This section determines, by PBE calculations in VASP, the biaxial strain in the (010) plane that brings the Fermi velocity of TiW (Cmmm) to 3.71 ×10⁵ m/s within 0.01 ×10⁵ m/s. Calculations are available only at the following settings: 0, +1, +2 and +3 %.

Starting at +1 %, the result is 3.92 ×10⁵ m/s. Too high. With one point the direction is undetermined, so the next run is at 0 %: 3.98 ×10⁵ m/s.

Wrong direction. Next run at +2 %, on the opposite side: 3.83 ×10⁵ m/s. A straight line through the last two runs reaches the target at about +3.6 %. The nearest available setting is +3 %, which gives 3.71 ×10⁵ m/s. The result lies within the tolerance, so the search ends here.